I look among 14 crystals that contain magnesium for one with an effective hole mass of 1.85 mₑ within 0.07 mₑ, calculating each candidate in turn with LDA in CP2K. All structures come from an earlier relaxation with r2SCAN.

I list below the minimum direct gap of each candidate, as known from earlier calculations.

| candidate | minimum direct gap (eV) |
|---|---|
| Mg4Cd3O7 (Imm2) | 1.061 |
| Mg2ZnO3 (P-6m2) | 2.256 |
| MgZn3Cd2O6 (Cm) | 0.411 |
| MgAl2SnO6 (R32) | 1.682 |
| MgZnO2 (P-3m1) | 1.839 |
| Mg5SeS4 (Imm2) | 2.569 |
| MgCu2SiSe4 (Pmn2_1) | 0.688 |
| MgZn4O5 (I-4m2) | 0.961 |
| Mg2Cd3Te5 (R3m) | 0.924 |
| Mg2Cd3Sn3O8 (C2) | 1.180 |
| MgCdO2 (P4/nmm) | 1.433 |
| MgCr2O4 (I4_1/amd) | 1.206 |
| MgZn3CdSe5 (Imm2) | 0.961 |
| MgZnSn2O6 (R3) | 1.734 |

Earlier results for crystals that contain magnesium show that those with a larger minimum direct gap mostly have a larger effective hole mass. I used this to choose among the candidates.

I start with MgZnSn2O6, whose effective hole mass comes out at 1.96 mₑ. Since the value is above the target, I choose MgCdO2, whose minimum direct gap is smaller at 1.433 eV. Its result is 0.69 mₑ. The last two results, joined by a straight line, suggest a minimum direct gap of about 1.708 eV. I take MgAl2SnO6 (1.682 eV) as the nearest candidate left and get 0.69 mₑ. I am ending the search without a match. From the results so far and the rule that guided the search, the crystal I want should have a minimum direct gap between 1.682 eV and 1.734 eV, but none of the untried candidates falls in that range. The closest result was that of MgZnSn2O6, at 1.96 mₑ.